Among 10 crystals that contain potassium, we want the one whose longitudinal speed of sound lies within 0.10 km/s of 2.84 km/s. We calculate the longitudinal speed of sound for one candidate at a time with PET-OMat-S+D3(BJ), using UPET. The volumes per atom of the candidates, known from earlier calculations, are as follows:

| candidate | structure | volume per atom (Å³) |
|---|---|---|
| K2MgSnF6 | C2/m | 15.7 |
| K2AlInTe4 | I-42m | 32.3 |
| K2Na2H4SeS3 | Cm | 20.0 |
| K4Mg3NiF12 | Im-3m | 13.0 |
| K2SnBr6 | Fm-3m | 32.8 |
| KBaI3 | Pnma | 47.5 |
| K3Cr2AgO8 | P-3m1 | 16.0 |
| RbKLa2S4 | C2/m | 29.1 |
| KHgSb | P6_3/mmc | 33.7 |
| K2MgMnF6 | C2/m | 14.1 |

We rely on a trend seen earlier for crystals that contain potassium: where the volume per atom is larger, the longitudinal speed of sound is mostly lower. This helps decide which candidate comes next.

Run 1: K2MgSnF6, giving 4.55 km/s. That is above the target, so the next candidate should have a larger volume per atom: RbKLa2S4, whose volume per atom is 29.1 Å³. It gives 4.32 km/s. Too high. We move to a crystal with a larger volume per atom, namely KBaI3 (47.5 Å³), which gives 2.10 km/s. To bring the value up toward the target, we try a smaller volume per atom. K2SnBr6, at 32.8 Å³, gives 2.56 km/s. Too low. We move to a crystal with a smaller volume per atom, namely K2AlInTe4 (32.3 Å³), which gives 2.85 km/s. That meets the requirement, and this crystal is the one the search was after. The search took five runs.